### Searching crystals that contain phosphorus for a given minimum direct gap

Which of these 8 crystals that contain phosphorus has a minimum direct gap of 5.181 eV, within 0.100 eV? We find out by calculating one candidate after another with PBE+D3(BJ) in SIESTA. For every candidate, the mean nearest-neighbour distance is available from earlier calculations. They are listed below.

```
candidate  structure  mean nearest-neighbour distance (Å)
Mg3P2O8       P2_1/c                                 1.66
GaBP2          P-4m2                                 2.11
Ga4SbAsP2      P-42m                                 2.45
MgSiP2        Pna2_1                                 2.31
AlIn2P3        I-4m2                                 2.47
Al3SbAsP          Cm                                 2.44
NaPF4           Cmcm                                 1.80
Al2SbP         P-4m2                                 2.47
```

Earlier results on crystals that contain phosphorus link the two properties. Where the mean nearest-neighbour distance is larger, the minimum direct gap is mostly smaller, and this guides which candidate to try. Starting with GaBP2, we get a minimum direct gap of 0.740 eV. Since that is too low, we pick a crystal with a smaller mean nearest-neighbour distance, namely Mg3P2O8 at 1.66 Å. It gives 5.150 eV. This is the crystal that was sought, with a value matching 5.181 eV.